### Finding the pressure at which N (C2/c) reaches the wanted lattice parameter c

Using r2SCAN+D3(BJ) in VASP 6.6.1, we search for the pressure at which the lattice parameter c of N (C2/c) equals 6.58 Å within 0.10 Å. Only the settings 0, 2, 4, 6 and 8 GPa are available for runs.

The first run, at 0 GPa, gives 6.90 Å. The value so far is too high. Since pressure usually shortens the lattice parameters, the next run used 2 GPa, which gave 6.41 Å. Neither 0 GPa nor 2 GPa, adjacent among the available settings, comes within tolerance of the target, although 6.58 Å lies between their results. The nearer one is 2 GPa (6.41 Å). Interpolating linearly, the target would be reached at about 1.3 GPa.